### Dependence of the lattice parameter c of NaBr2F (P4/mmm) on pressure

Calculations with LDA in VASP 6.6.1 were used to find the pressure at which NaBr2F (P4/mmm) has a lattice parameter c of 7.157 Å, within 0.002 Å. The calculations are limited to 0, 0.5, 1 and 1.5 GPa.

The starting point was 0 GPa, which gave 7.189 Å.

So far the result is too high. It is known that pressure usually shortens the lattice parameters. The search therefore moves to 1 GPa. There the value is 7.158 Å.

This lies within the tolerance of the target value. No further runs are needed.